# AgAu2Pd (P2/m): setting the lattice parameter b by share of Au replaced by Mg

Target: a lattice parameter b of 2.843 Å for AgAu2Pd (P2/m), within 0.001 Å. The setting varied is share of Au replaced by Mg, and each run uses EAM in LAMMPS. The choice of setting is confined to 0, 6.25, 12.5 and 25 %.

At 12.5 %, the first result is 2.858 Å. As the value is too high and the direction is not yet known, the next run is at 0 %. It yields 2.835 Å. By a linear estimate the target lies at about 4.3 %. The nearest setting is 6.25 %, and it returns 2.843 Å. The result is close enough to the target, and no further runs are needed.